**Searching crystals of space group I-4 for a target minimum direct gap**

The aim is to find, among 11 crystals of space group I-4, a crystal whose minimum direct gap is 1.96 eV within 0.08 eV. We use r2SCAN in the unnamed code and calculate one candidate at a time.

The formation energy of each candidate is known from previous calculations and is given in the table.

```
candidate	formation energy (eV/atom)
BeAg2GeS4	-0.554
AlCu2BS4	-0.717
MgCdSi2P4	-0.411
CaAlGaSe4	-1.243
CuAu2PS4	-0.129
LuYV2O8	-3.254
HfTiGe2O8	-2.629
GaInAg2S4	-0.624
Ga2CdSe4	-0.750
ZnAlGaSe4	-0.880
Li2CdSiTe4	-0.639
```

Earlier results for crystals of space group I-4 show that those with a higher formation energy mostly have a smaller minimum direct gap. This guides the choice of candidates.

First we calculate AlCu2BS4 and obtain 2.15 eV. We need a lower value, so we choose BeAg2GeS4 with its higher formation energy of -0.554 eV/atom. It gives 1.96 eV. The search ends here, since this crystal is the one sought.